## Determination of the strain along [001] under uniaxial stress at which Al2SiO5 (P-1) reaches a target band gap

Objective: find the strain along [001] under uniaxial stress at which the band gap of Al2SiO5 (P-1) reaches 7.82 eV within 0.02 eV. Each run is an HSE06@PBE calculation in GPAW. The crystal structures were relaxed beforehand with r2SCAN. Runs are available only at the following settings: -3, -1.5, 0, +1.5 and +3 %.

Starting at 0 %, the result is 7.73 eV.

The value is too low, and the direction of change is not yet known. A second run at -1.5 % gives 7.83 eV.

This meets the target: at -1.5 % the value is 7.83 eV. The search used two runs.

An interpolated estimate for reaching exactly 7.82 eV is -1.35 %.